# A search over the thickness of a film with (110) faces for a desired mean nearest-neighbour distance in Si2C (Imma)

This section seeks the thickness of a film with (110) faces for which Si2C (Imma) attains a mean nearest-neighbour distance of 1.811 Å, allowing a deviation of 0.002 Å. The mean nearest-neighbour distance is calculated with PBE using SIESTA 5.4.2. Runs were possible at 3.8, 5.1, 6.4 and 7.6 Å only, and the discussion below is confined to these settings.

The search begins at 5.1 Å, where the result is 1.836 Å.

As the value exceeds the target and the direction of change is not yet known, a second run is carried out at 7.6 Å. It gives 1.811 Å.

At 7.6 Å, the calculation gives 1.811 Å, which satisfies the target of 1.811 Å. In total, two runs were required.